The aim is to find the strain along [001] under uniaxial stress at which the volume per atom of Bi4TeSeO4 (C2/m) reaches 19.77 Å³, within 0.02 Å³. Calculations with MACE-MPA-0 in MACE 0.3.16 answer this. Runs were possible only at the settings -1.5, 0, +1.5 and +3 %.

At 0 %, the calculation yields 19.82 Å³. The result so far is too high. It is known that stretching a crystal usually gives it more volume. The next run therefore uses −1.5 %. It gives 19.74 Å³. The target of 19.77 Å³ is not reached within the tolerance by any available setting. It lies between the results of the neighbouring settings −1.5 % and 0 %. The nearer result is 19.74 Å³, obtained with −1.5 %. A linear estimate places the target at about −0.9 %.